# Search over biaxial strain in the (100) plane for a given density of GaFe2N3 (Imm2)

For GaFe2N3 (Imm2), we look for the biaxial strain in the (100) plane at which the density equals 6.248 g/cm³ within a tolerance of 0.010 g/cm³. The answer is found by running PBEsol calculations in SIESTA at several settings. Calculations in this data set can be run only at -1.2, 0, +1.2 and +2.4 %, and no intermediate settings are available.

The first run, at 0 %, gives 6.169 g/cm³.

The value so far was too low, and since stretching a crystal usually lowers its density, the search moved to −1.2 %, which gave 6.252 g/cm³. This is within the tolerance of the target, so the search ended here after two runs.